Calculations with MACE-MPA-0 in MACE are carried out on 11 crystals of space group P6_3/mmc that contain copper, one at a time, to find one with a longitudinal speed of sound of 4.95 km/s, within 0.10 km/s.

The volume per atom of each candidate is known from earlier calculations and is listed below.

| candidate | volume per atom (Å³) |
|---|---|
| VCu3 | 12.71 |
| In2Cu2O5 | 13.16 |
| Cs3CuO | 39.54 |
| GaCuO2 | 11.48 |
| LiCuSn | 17.19 |
| SrCuN | 15.48 |
| AlCuO2 | 10.32 |
| Cu3Ir | 12.64 |
| InCuO2 | 14.40 |
| CuScO2 | 13.06 |
| Cu3Sn | 14.50 |

For crystals of space group P6_3/mmc that contain copper, previous results indicate that the longitudinal speed of sound is mostly lower where the volume per atom is larger. The next candidate is chosen on this basis.

1. For In2Cu2O5, the first crystal considered, the calculation gives 5.10 km/s.
2. The target has been exceeded, which calls for a larger volume per atom. The next candidate is InCuO2, with 14.40 Å³, and the result is 5.00 km/s.

This crystal meets the criterion, and no further candidates need to be examined.